## Adjusting the biaxial strain in the (001) plane to obtain a chosen mean nearest-neighbour distance for Mg2VInO6 (Cc)

At which biaxial strain in the (001) plane does the mean nearest-neighbour distance of Mg2VInO6 (Cc) come to 1.924 Å, within 0.001 Å? This is determined here by calculations with PBE, carried out in VASP. Runs can be performed at 0, +1, +2 and +3 %, and at no settings in between.

Starting from 0 %, the first result is 1.910 Å. At this point the result is too low. It is known that stretching a crystal usually moves its atoms apart. This points the search toward +1 %, where the value is 1.914 Å. From the last two runs, a linear estimate puts the target at about +3.5 %. The closest setting available is +3 %, and there the result is 1.924 Å. The result lies within the tolerance, and the search is complete after three runs.

The following table gathers every run from the preceding description, in chronological order.

```
strain (%)  mean nearest-neighbour distance (Å)
0                                         1.910
1                                         1.914
3                                         1.924
```